Searching among crystals that contain nitrogen for a target minimum direct gap

Out of 12 crystals that contain nitrogen, I looked for one with a minimum direct gap of 0.45 eV, within 0.08 eV. Each candidate was calculated in turn using WC in FLEUR. Prior to the calculations reported here, each structure was relaxed with PBE. The table below gives the mean atomic mass of every candidate, which was known beforehand.

| candidate | mean atomic mass (u) |
|---|---|
| Sc2InN3 (P-3m1) | 41.1 |
| Sc2AlInN4 (P2/m) | 36.0 |
| Al2GaInN4 (P3m1) | 36.8 |
| AlN (P6_3/mmc) | 20.5 |
| Sc2GaN3 (I4/mmm) | 33.6 |
| Sc3AlGaN5 (Imm2) | 30.2 |
| Sc2AlInN4 (P3m1) | 36.0 |
| AlGaIn2N4 (P3m1) | 47.8 |
| Ga2InN3 (Immm) | 49.4 |
| Al2InN3 (Immm) | 35.1 |
| MgSiN2 (P3m1) | 20.1 |
| Y6ScInN8 (P2/m) | 50.3 |

The choice of candidates was guided by earlier results for crystals that contain nitrogen, in which a higher mean atomic mass is mostly accompanied by a smaller minimum direct gap. The search started with Al2GaInN4, giving a minimum direct gap of 1.01 eV. The value is above the target, so the next candidate has a higher mean atomic mass. This is Sc2InN3 (41.1 u), which gives 2.07 eV. Contrary to the rule of thumb, Sc2InN3 is further from the target, so other factors besides the mean atomic mass must play a part. The search continues. Since the result is too high, I moved to Y6ScInN8, whose mean atomic mass is higher at 50.3 u, and this gives 0.46 eV. Y6ScInN8 comes out at 0.46 eV, which meets the target of 0.45 eV, so three runs were enough.